### Finding the strain along [100] under uniaxial stress at which HfTiSi3Ge (C2) reaches a target volume per atom

Here the task is to tune the strain along [100] under uniaxial stress until the volume per atom of HfTiSi3Ge (C2) is 15.283 Å³, within 0.010 Å³. The runs are done with PBEsol in the unnamed plane-wave code. Keep in mind that runs exist for -1, -0.5, 0, +0.5 and +1 % only.

At 0 %, the first calculation gives 15.203 Å³. The current value is too low. We know that stretching a crystal usually gives it more volume. That points to +0.5 % as the next setting, and it gives 15.253 Å³. From a straight line through the last two points, the target should lie near +0.80 %. The closest setting we can use is +1 %, and there the result is 15.303 Å³. No setting reaches the target. The neighbouring settings +0.5 % and +1 % give results on either side of 15.283 Å³, but neither is within the tolerance. The closest is +1 %, with 15.303 Å³. A straight line between the two results reaches 15.283 Å³ at about +0.80 %.

To keep track, every run mentioned above is listed here in the order in which it was made.

```
strain (%)  volume per atom (Å³)
0                         15.203
0.5                       15.253
1                         15.303
```